Searching crystals of space group P-6m2 for a crystal with a target elastic constant C44

This search looks through 10 crystals of space group P-6m2 for an elastic constant C44 of 30.2 GPa, within 2.0 GPa. I ran PET-OMAD-S+D3(BJ) calculations in UPET 0.3.1 for one candidate after another.

For each candidate, the formation energy from earlier calculations is as follows.

| candidate | formation energy (eV/atom) |
|---|---|
| Ca2BrCl3 | -2.28 |
| Al2SeS | -0.74 |
| AlBAsN | -0.14 |
| NaTaSeS | -1.20 |
| AlB5P6 | 0.41 |
| GaBAsN | 0.18 |
| WMo3S8 | -1.08 |
| AlGa3B4P4N4 | -0.17 |
| WMoTe2S2 | -0.51 |
| NaVSeS | -1.09 |

Earlier results for crystals of space group P-6m2 link the two properties: a higher formation energy mostly means a lower elastic constant C44. I pick the candidate accordingly.

I began with AlB5P6, whose elastic constant C44 I calculated as 11.8 GPa. To bring the value up, I picked WMoTe2S2, with a lower formation energy (-0.51 eV/atom), and got 31.6 GPa. With this result inside the tolerance, I have found the crystal, after two runs.